Among 13 crystals that contain tin, the aim is a formation energy of -2.469 eV/atom within 0.100 eV/atom. Candidates are calculated one after another with r2SCAN in the unnamed code.

Known values of volume per atom, from earlier calculations, are collected in the table below for all candidates.

| candidate | structure | volume per atom (Å³) |
|---|---|---|
| In3Sn | Cmmm | 26.6 |
| LiCdAuSn | F-43m | 19.2 |
| NiAuSn8 | C222 | 24.1 |
| BaSnO3 | cubic perovskite | 14.1 |
| CuAuPd2Sn | P3m1 | 17.9 |
| Si5SnAs8 | Pm | 24.0 |
| NiCuPdSn | Pmmm | 14.2 |
| ZrSiGeSnO8 | P-1 | 10.4 |
| Sn4Se7S | R3m | 26.8 |
| AgAuPdSn2 | P3m1 | 20.6 |
| WSnO5 | Pm | 13.5 |
| Si3Sn | Fmm2 | 24.7 |
| GeSnTeSe | P4/mmm | 27.5 |

Guiding the choice is a trend seen in earlier results for crystals that contain tin: a larger volume per atom mostly goes with a higher formation energy. The first candidate is Sn4Se7S, with a formation energy of -0.429 eV/atom. This is too high, so a crystal with a smaller volume per atom comes next: NiCuPdSn, whose volume per atom is 14.2 Å³. It gives -0.193 eV/atom. Contrary to the rule of thumb, the result for NiCuPdSn is further from the target. The volume per atom alone does not settle the matter, and the search proceeds. With the value above the target, ZrSiGeSnO8 is tried next for its smaller volume per atom of 10.4 Å³. The result is -2.468 eV/atom. The target of -2.469 eV/atom is met within the tolerance by this crystal, and no further candidates are needed.